## Worked example: which biaxial strain in its plane yields the wanted ionisation energy for GeSnSe2 (single layer)

Exercise: find the biaxial strain in its plane for which the ionisation energy of GeSnSe2 (single layer) equals 4.93 eV to within 0.02 eV. We use LDA, as implemented in VASP 6.6.1. The calculations are limited to the settings 0, +1.2, +2.4 and +3.6 %.

We begin at +3.6 %. The result is 5.17 eV. The first setting lies at the end of the range. Its value is too high. So the search continues on the one side that is left, with +1.2 %. This gives 4.93 eV. That is close enough to 4.93 eV. No further run is needed.